An elastic constant C44 of 35 GPa, within 5 GPa, was sought among 13 crystals of three elements by calculating one candidate at a time with MACE-MPA-0 in MACE. The following table gives the mean nearest-neighbour distance of the candidates, taken from earlier calculations.

| candidate | structure | mean nearest-neighbour distance (Å) |
|---|---|---|
| TaNb2Ru9 | P-3m1 | 2.7683 |
| RuMoN2 | P-3m1 | 2.1596 |
| Hf2Al3Pd | R-3m | 2.7321 |
| CsTlI2 | P4/mmm | 3.8276 |
| YSc5N6 | P-3m1 | 2.2854 |
| Cr3WN4 | P-6m2 | 2.0586 |
| Zn4CdS5 | R3m | 2.3727 |
| TaAlC2 | P4/mmm | 2.2040 |
| ZnCo4Ge3 | R3 | 2.3749 |
| GeSn2S3 | P-3m1 | 2.8379 |
| Fe3Ni4Pt | P4/mmm | 2.5301 |
| Hf3VN4 | Pm-3m | 2.2334 |
| TaMnP2 | P-3m1 | 2.3731 |

In the search, use was made of the tendency, seen in earlier results for crystals of three elements, of a larger mean nearest-neighbour distance to go mostly with a lower elastic constant C44.

The calculation for TaMnP2, taken first, gave 159 GPa. The target having been exceeded, CsTlI2 was chosen for its larger mean nearest-neighbour distance of 3.8276 Å. Its calculation gave 4 GPa. A crystal with a smaller mean nearest-neighbour distance was needed after this low value, and TaNb2Ru9, at 2.7683 Å, was calculated, giving 94 GPa. This result is too high, so a candidate with a larger mean nearest-neighbour distance was taken next: GeSn2S3, with a mean nearest-neighbour distance of 2.8379 Å. It gave 38 GPa. The calculation for GeSn2S3 gave 38 GPa, which satisfies the target of 35 GPa, after four runs in total.